This section searches 13 crystals of space group Pnma for one with a net spin moment per atom outside the frozen 4f shells of 3.71 μB, within 0.10 μB, calculating one candidate at a time with PBE+U in VASP. Known values of volume per atom, from earlier calculations, are collected in the table below for all candidates.

```
candidate,volume per atom (Å³)
NdNiO3,11.6
EuDy2S4,24.5
TbVO3,11.7
PrGd2Ru,28.5
NdMnO3,12.4
GdDyAl,26.9
PrCrO3,12.1
PrEuCuS3,22.0
Nd2EuFeGe2,25.9
TmCrO3,11.1
DyFeO3,11.5
Eu2ErRh,31.4
EuTb2Pd3,23.9
```

In earlier results for crystals of space group Pnma, those with a larger volume per atom were mostly the ones with a larger net spin moment per atom outside the frozen 4f shells. This is used to pick the next candidate.

The first candidate is TmCrO3, with a net spin moment per atom outside the frozen 4f shells of 0.00 μB. Too low. Moving to a larger volume per atom, the next choice is Eu2ErRh (31.4 Å³), which yields 3.66 μB. Eu2ErRh meets the target with 3.66 μB, after two runs.